Starting from 14 crystals of space group Cm, candidates were calculated one by one with PBEsol in VASP to find one with a formation energy of −0.4025 eV/atom, within 0.0900 eV/atom. The following table lists the mean atomic mass of each candidate, which was known before any calculation.

```
candidate      mean atomic mass (u)
KZrTiSnO6                        39
CaMg2ZnCd2O6                     40
Zn4Se3S                          66
Y2Sc3InN6                        43
ZrHfTa4Nb6N12                    72
MgZnSn2O6                        42
Ga3In3Sb4As2                     99
Gd2AlGaO6                        51
Ga4InSb2As3                      86
Na2HgSiTeSe3                     80
Ta3VN5                           74
GaTlTeSe                        120
Al4Ga2Sb5As                      78
Cd7Te3Se3S                      103
```

Candidates were chosen using a trend seen in earlier results for crystals of space group Cm, where a higher mean atomic mass mostly came with a higher formation energy.

The first candidate was Gd2AlGaO6, with a formation energy of −3.0278 eV/atom.

Being too low, this pointed to a crystal with a higher mean atomic mass. The choice was GaTlTeSe, with 120 u, and it gave −0.2796 eV/atom.

To bring the value down, a lower mean atomic mass was needed. Cd7Te3Se3S, with a mean atomic mass of 103 u, came next and gave −0.3650 eV/atom.

With this, the crystal matching −0.4025 eV/atom had been found, after three runs.